## A search over biaxial strain in the (11-20) plane for a given density in InB2P3 (R3)

The question is at which biaxial strain in the (11-20) plane the density of InB2P3 (R3) reaches 4.03 g/cm³, to within 0.01 g/cm³. We answer it by calculation with MACE-MPA-0+D3(BJ) in MACE 0.3.16. The calculations are limited to a fixed set of settings, namely -1, 0, +1 and +2 %, and no values in between are available.

Starting at -1 %, we find 4.15 g/cm³.

The value so far is too high. Since stretching a crystal usually lowers its density, the next setting should lie on the side this indicates, and so we take +1 %, which gives 4.07 g/cm³.

The straight line through the two most recent results crosses the target close to +2.0 %. So we run at +2 %, the nearest setting, and get 4.02 g/cm³.

With this the target of 4.03 g/cm³ is reached within the tolerance, and the search ends after three runs.